Here are 11 crystals of space group P-6m2. We want one whose transverse speed of sound comes to 1.211 km/s, within 0.100 km/s. Candidates are calculated one after another with PET-OMAD-S in UPET. The mean nearest-neighbour distance of every candidate is known from previous calculations. Here they are.

```
candidate  mean nearest-neighbour distance (Å)
CuIr3                                     2.65
NiRh3                                     2.57
ZrTaCu2                                   2.77
TiRuWC                                    2.24
Mg7Zn                                     3.07
TiMo3N4                                   2.13
Li6GaCu                                   2.69
TiNb2N3                                   2.18
Zr2HfNbN4                                 2.23
InCuPd2                                   2.62
In2Ag3Au3                                 2.91
```

Earlier results for crystals of space group P-6m2 show a pattern. Those with a larger mean nearest-neighbour distance mostly have a lower transverse speed of sound. That helps steer the search.

1. First up is InCuPd2, with a result of 1.729 km/s.
2. That is too high, so the next candidate should have a larger mean nearest-neighbour distance. The choice is ZrTaCu2, whose mean nearest-neighbour distance is 2.77 Å. It gives 1.268 km/s.

That makes this crystal the answer. It took two runs to find it.